For CdGeBr2O2 (Pmm2), the pressure is sought at which the density comes to 5.87 g/cm³, with a tolerance of 0.03 g/cm³. Each run is a PBE+D3(BJ) calculation in Quantum ESPRESSO. Calculations are available only at 0, 1.5, 3 and 6 GPa.

The initial run is made at 0 GPa and gives 5.49 g/cm³. So far the value is too low. It is known that pressure raises the density. The next run accordingly used 1.5 GPa and obtained 5.70 g/cm³. A linear estimate from the last two runs places the target near 2.7 GPa. The closest setting that can be used is 3 GPa, and it yields 5.85 g/cm³. The value falls within the tolerance, which ends the search after three runs.